### Finding the pressure that gives ScAl2Ga2N5 (R3m) a target volume per atom

You vary the pressure for ScAl2Ga2N5 (R3m) until its volume per atom comes to 11.54 Å³ within 0.03 Å³. The calculations run in VASP with PBEsol. For this task, you pick your runs from 0, 2.5, 5 and 10 GPa and from nothing else.

Run one uses 5 GPa and returns 11.26 Å³. So far the result is too low. We know that pressure lowers the volume per atom. This tells us which side to search, and the next run uses 2.5 GPa, which gives 11.41 Å³. The last two runs, joined by a straight line, suggest about 0.3 GPa. The closest available choice is 0 GPa, and it yields 11.56 Å³. This lies within the tolerance, so the search stops.